### Selection of a crystal with a target formation energy from crystals of space group C2

A formation energy of -1.34 eV/atom, within 0.08 eV/atom, is the target of this search among 12 crystals of space group C2. For each candidate, the formation energy is obtained from a separate PBEsol calculation in VASP.

Values of volume per atom from earlier calculations are given for each candidate in the following table.

```
candidate,volume per atom (Å³)
Zr2HfTiS2O6,16.30
HfTiSi3Ge,15.22
TaNbN2,10.65
Ga4Te3Se3,27.72
Sn3CO8,12.41
ZnHgSnSe2S2,25.26
Cd2Ge2AsP3,22.84
BiSbTe3,32.32
HfSnSe2S2,29.10
Si2GePbO8,15.17
SiGeS2O2,18.68
TaNbC2,10.99
```

Among crystals of space group C2, earlier results show that the formation energy is mostly higher where the volume per atom is larger. The candidates are chosen with this in mind.

1. For HfTiSi3Ge, the first candidate, the calculated formation energy is -0.58 eV/atom.
2. This result is above the target, so a crystal with a smaller volume per atom is taken next: TaNbC2, whose volume per atom is 10.99 Å³. It gives -0.66 eV/atom.
3. The last result exceeds the target. A candidate with a smaller volume per atom is therefore calculated: TaNbN2 (10.65 Å³), which yields -1.34 eV/atom.

This crystal is therefore accepted as the one looked for, and the search is concluded.